## Screening of crystals of space group I4/mmm for a target density of states near the Fermi level

Among 12 crystals of space group I4/mmm, a crystal with a density of states near the Fermi level of 0.367 states/eV per atom within 0.010 states/eV per atom is sought. The candidates are calculated one after another with PBEsol in SIESTA 5.4.2. The crystal structures had previously been relaxed with r2SCAN. Known values of the mean atomic mass for the candidates are collected in the following table.

```
candidate  mean atomic mass (u)
Sc2NiO4                      30
CrIn2F4                      51
CaPd2As2                     81
MgIn2O4                      45
La2NiO4                      57
ZrNb2CN2                     53
Nb2Mo3                       95
Cu2AgPt                     108
Y2NiO4                       43
Fe2NiPt5                    143
Sr2VO4                       41
NaZn2Ge2                     60
```

The choice of candidates was guided by earlier results for crystals of space group I4/mmm, according to which those with a higher mean atomic mass mostly show a higher density of states near the Fermi level.

1. A value of 0.233 states/eV per atom is found for the first candidate, La2NiO4.
2. This result is too low, so a crystal with a higher mean atomic mass is taken next: NaZn2Ge2, with a mean atomic mass of 60 u. It gives 0.189 states/eV per atom.
3. The value for NaZn2Ge2 does not follow the rule of thumb and lies further from the target. Other factors besides the mean atomic mass must therefore play a role, and the search goes on. To raise the result, a crystal with a higher mean atomic mass is selected: CaPd2As2 (81 u). Its calculation yields 0.373 states/eV per atom.

This crystal is therefore the one that was sought, and the search was concluded after three runs.